### Biaxial strain in the (0001) plane as a means of setting the volume per atom of Mg4Zn3O7 (R-3m)

Using the unnamed code at the r2SCAN level, we search for the biaxial strain in the (0001) plane at which the volume per atom of Mg4Zn3O7 (R-3m) equals 9.8 Å³ within 0.1 Å³. The available runs are restricted to settings of -1.2, 0, +1.2 and +2.4 %.

A first calculation is made at 0 %, giving 9.5 Å³.

The value obtained so far is too low. Since stretching a crystal usually gives it more volume, the next run used +2.4 %, which gave 9.8 Å³. With this result inside the tolerance, the search is complete after two runs in total.